This entry searches 8 crystals that contain titanium for a band gap of 3.14 eV within 0.10 eV, calculating one candidate at a time by BLYP in SIESTA. The structures used here had been relaxed beforehand with LDA, not with the method of the calculations themselves. The mean atomic mass of each candidate is already known and is listed below.

```
candidate,structure,mean atomic mass (u)
TiMo,C2/m,71.91
Ti2SnPb3O9,Cm,65.34
Sr2TiSnO6,P4/mmm,43.78
BaSrTi2O6,Fm-3m,41.67
Ca2TiSnO6,P4/mmm,34.27
Ti3Co7Mo3,R3m,64.92
Ba2TiSnO6,P4/mmm,53.72
TiSnPb2O6,P4/mmm,67.70
```

Among crystals that contain titanium, a higher mean atomic mass has mostly gone with a smaller band gap in earlier results. I let this guide which candidate to try.

1. For TiMo, the first candidate, the result is 0.00 eV.
2. Since the result lies below the target, I choose a candidate with a lower mean atomic mass. It is Ca2TiSnO6 (34.27 u), and the result is 3.12 eV.

The search is complete after two runs, since this is the crystal sought.